At which pressure does the density of MgHgPb3Te5 (R3m) come to 7.979 g/cm³, within 0.050 g/cm³? This question is answered here with MACE-MPA-0 calculations in MACE. Only the settings 0, 2, 4 and 6 GPa were available for the runs.

A first run was made at 0 GPa and gave 7.623 g/cm³. Physics gives a clear hint here: pressure raises the density. With the value too low, the next setting to try was 2 GPa, and it produced 7.971 g/cm³. That is within the tolerance, so this run concluded the search.